At which share of Al replaced by In does Al2AsP (Cm) attain a lattice parameter c of 7.187 Å (tolerance 0.040 Å)? This is addressed with PBE calculations performed in GPAW 26.7.0. Calculations are available only at the following settings: 0, 16.7, 50, 83.3 and 100 %.

Starting at 83.3 %, the calculation returns 7.309 Å. This is above the target. A second run at 16.7 % establishes the direction and gives 6.971 Å. A straight line through the last two runs reaches the target at about 59 %. The nearest available setting, 50 %, gives 7.101 Å. The search ends without a match. Adjacent settings 50 % and 83.3 % bracket the target of 7.187 Å, yet both results fall outside the tolerance. The nearest result is 7.101 Å, from 50 %, and a straight line between the two reaches the target near 64 %.